The minimum direct gap of GeBi4Te7 (P-3m1) should reach 0.36 eV within 0.01 eV. The biaxial strain in the (0001) plane is varied to find the point. Method: LDA, program: GPAW. Before these calculations, the geometries were relaxed with rev-vdW-DF2. Calculations can be done for -1, -0.5, 0, +0.5 and +1 % and for no other settings.

At 0 %, the first calculation gives 0.33 eV. This is too low. One run does not show which way to go, so a second run is made at -0.5 %. It gives 0.36 eV. -0.5 % gives 0.36 eV, which meets the target. Two runs were needed.